Calculations with PBEsol in the unnamed code are used to find the strain along [110] under uniaxial stress at which Na6MnCl8 (Fm-3m) has a uniaxial stress of -0.71 GPa, within 0.10 GPa. The workflow accepts -3, -1.5, +1.5 and +3 % as settings and no others.

A first calculation at +3 % gives 0.86 GPa.

The current value is too high. Since more stretching needs more tensile stress, the next run uses +1.5 %, which gives 0.45 GPa.

From the last two runs, a linear estimate places the target at about -2.7 %. At -3 %, the nearest setting available, the result is -0.98 GPa.

The last two runs define a straight line that meets the target at about -2.2 %. The nearest possible setting, -1.5 %, yields -0.48 GPa.

Between -3 % and -1.5 % the result passes the target of -0.71 GPa, but both values stay outside the tolerance and no further setting is available. The best result is -0.48 GPa, at -1.5 %. A straight line through the two results reaches the target at about -2.2 %.